Determination of the thickness of a film with (110) faces at which MgO (rock salt) attains a specified minimum direct gap

Calculations with r2SCAN in VASP 6.6.1 are carried out at several values of the thickness of a film with (110) faces until the minimum direct gap of MgO (rock salt) lies within 0.01 eV of 2.61 eV. The calculations start from structures relaxed beforehand with PBEsol. Runs can be performed only at 6, 8.9, 11.9 and 14.9 Å.

A first run at 6 Å gives 2.54 eV. The search began at the end of the range. That first value was too low. So the remaining settings all lie on one side. Next comes 11.9 Å, which gives 2.67 eV.

With the target between the values for 6 Å and 11.9 Å, the next calculation is made at 8.9 Å, yielding 2.61 eV. The result meets the target within the tolerance, and the search stops here, after three runs.